## Search over biaxial strain in the (100) plane for a set strain normal to the plane of VP2O7 (P2_1)

The question is which biaxial strain in the (100) plane brings the strain normal to the plane of VP2O7 (P2_1) to 0.980 %, within 0.100 %. Calculations with SevenNet-0 in SevenNet answer it. The set of possible settings is limited to -2.4, -1.2, +1.2 and +2.4 %.

The search starts at +2.4 %. The result is -1.423 %. The value so far is too low. It is known that a crystal that is stretched in a plane usually gets thinner across it. This points to -1.2 %. The run there gave 0.645 %. The last step helped but fell short. At -2.4 %, further along, the result is 1.242 %. The results for -2.4 % and -1.2 % straddle 0.980 %. These settings are neighbours. Neither result is close enough. -2.4 % gives the nearest value, 1.242 %. A straight line between the two results meets the target near -1.9 %.

For reference, each run from the steps above is listed here in sequence.

```
strain (%)  normal strain (%)
2.4                    -1.423
-1.2                    0.645
-2.4                    1.242
```